## Setting the pressure to match a wanted minimum optical phonon frequency for TiO2 (I4_1/amd)

At what pressure does TiO2 (I4_1/amd) reach a minimum optical phonon frequency of 140.73 cm⁻¹, to within 0.70 cm⁻¹? To find out, we run PBEsol calculations in Quantum ESPRESSO at several settings. Calculations are possible at 0, 2, 4 and 6 GPa, and at no other settings.

Our first setting is 0 GPa, which gives 134.66 cm⁻¹.

With the first run at the end of the range already too low, every remaining candidate lies on one side. The workflow picks 2 GPa and obtains 140.57 cm⁻¹.

That is close enough to 140.73 cm⁻¹, and the search ends after two runs.